Target: a minimum optical phonon frequency of 81 cm⁻¹, within 4 cm⁻¹. Candidates: 9 crystals of space group P3m1. Method: PBEsol in VASP, one crystal per run.

The table below lists the volume per atom of each candidate, taken from earlier calculations.

```
candidate,volume per atom (Å³)
Al2GaSb2P,25.93
GaIn5P6,24.51
Ca2PCl,27.72
Ga2SbAsN2,17.11
B3AsPN,10.39
B2PN,8.69
InBAsN,14.79
TaWSi,16.27
Cu2AsBr,19.67
```

Earlier results for crystals of space group P3m1 show that those with a larger volume per atom mostly have a lower minimum optical phonon frequency. We use this to guide the choice of the next candidate.

Starting with Cu2AsBr, we obtain 55 cm⁻¹. Since the value is too low, the next choice is Ga2SbAsN2, whose volume per atom of 17.11 Å³ is smaller. It yields 71 cm⁻¹. A straight line through the last two results suggests a volume per atom near 15.51 Å³. InBAsN, at 14.79 Å³, is the nearest remaining candidate and yields 91 cm⁻¹. The last two results, joined by a straight line, indicate a volume per atom of about 15.95 Å³. The next candidate is therefore TaWSi, whose volume per atom of 16.27 Å³ is closest, and the calculation gives 83 cm⁻¹. That meets the requirement, and this crystal is the one the search was after. The search took four runs.